**Finding a target density of states near the Fermi level among films with (010) faces**

Question: which of these 11 films with (010) faces reaches a density of states near the Fermi level of 0.50 states/eV per atom, within 0.03 states/eV per atom? We answer it with r2SCAN in the unnamed plane-wave code, one candidate per run. Here is the mean nearest-neighbour distance for each candidate, taken from earlier calculations.

```
candidate       crystal structure                     film  mean nearest-neighbour distance (Å)
TiWO4(010)                   Cmmm                    3.4 Å                                1.921
VW3(010)                     Cmmm                    4.4 Å                                2.574
TiCoMo(010)                  Ima2                   11.7 Å                                2.450
TiSi(010)                       –   9 Å, Si at the surface                                2.451
TiNbCN(010)                  C2/m                    4.6 Å                                2.102
Ba3IrSeO5(010)                  –  12 Å, Se at the surface                                2.191
NiPtSi2(010)               Pmc2_1                   11.7 Å                                2.313
Ni3Sn3Bi(010)                  Cm                    4.1 Å                                2.531
TaNb3Ru4(010)                   –  12 Å, Nb at the surface                                2.629
TiW(010)                     Cmmm                   11.3 Å                                2.688
NbWMo2(010)                  Cmm2                    6.8 Å                                2.708
```

Which candidate comes next? For films with (010) faces, earlier results help. A larger mean nearest-neighbour distance there mostly means a higher density of states near the Fermi level.

First we calculate TiNbCN(010). Its density of states near the Fermi level is 0.42 states/eV per atom.

This is too low. So we pick a crystal with a larger mean nearest-neighbour distance: NiPtSi2(010), with 2.313 Å. It gives 0.47 states/eV per atom.

This is the crystal we were looking for.